Which of these 13 crystals that contain molybdenum has a mean nearest-neighbour distance of 1.93 Å, within 0.03 Å? To answer that, the candidates were calculated one at a time with PET-MAD-S 1.6 in UPET 0.3.1. What we did know from the start is the mean atomic mass of each crystal:

```
candidate   structure  mean atomic mass (u)
TaVMoSi6           P2                 55.15
Ga2Mo        P6_3/mmc                 78.47
Mo2AsP          P-6m2                 74.45
WMo3N4           Imm2                 65.96
VMoGe4         P2_1/m                 72.90
Nb5MoB3C3        P3m1                 52.41
TiMo3N4          P2/m                 48.97
MoTe3O12         P4/m                 41.92
HfMoC2          P-4m2                 74.62
W2Mo2Si7Ge       P4mm                 69.07
WMoO4         P-42_1m                 57.30
MoSiC2          P-4m2                 37.01
Nb2Mo2CN3        P3m1                 53.97
```

For crystals that contain molybdenum, earlier results suggest a trend: the mean atomic mass and the mean nearest-neighbour distance tend to rise together, so those with a higher mean atomic mass mostly have a larger mean nearest-neighbour distance. This guides which one to pick. The search begins with Ga2Mo. Its mean nearest-neighbour distance is 2.50 Å. That is too high, so the next candidate should have a lower mean atomic mass: TiMo3N4, with a mean atomic mass of 48.97 u. It gives 2.16 Å. The result is above the target. I therefore moved to a crystal with a lower mean atomic mass, namely MoSiC2 (37.01 u), which gives 1.93 Å. This is close enough to the target of 1.93 Å, so the search ends here, after three runs.